Task: find the biaxial strain in the (100) plane at which Hf4Se7S (Cm) has a mean nearest-neighbour distance of 2.6478 Å (tolerance 0.0020 Å). Method: MACE-MPA-0+D3(BJ), in MACE. Given: calculations can be carried out at -2.4, -1.2, 0, +1.2 and +2.4 % and at no intermediate or further setting.

Run 1 (0 %): 2.6298 Å. It is known that stretching a crystal usually moves its atoms apart. With the value too low, the search moves to +1.2 %, which gives 2.6391 Å.

Estimate (straight line, last two runs): +2.3 %. Available setting closest to it: +2.4 %, with 2.6487 Å. This is within the tolerance, and the search ends.